YN (rock salt): energy above the undeformed crystal against shear strain ε_xy

At which shear strain ε_xy does the energy above the undeformed crystal of YN (rock salt) come to 0.8 meV/atom? The answer is found by calculations with LDA in the unnamed code. A deviation of up to 0.2 meV/atom is accepted. Only the settings +0.29, +0.57, +0.86, +1.14, +1.43, +1.71 and +2 % are available for runs.

A first calculation is made at +1.43 %. It returns 4.6 meV/atom.
The value so far is too high. Since the energy rises as the crystal is deformed further, the next setting is taken from the side this points to. That setting is +1.14 %. It gives 2.9 meV/atom.
The direction was right, but the step was too small. A run at +0.57 %, further along, follows. The result is 0.7 meV/atom.
This meets the tolerance. The workflow ends the search.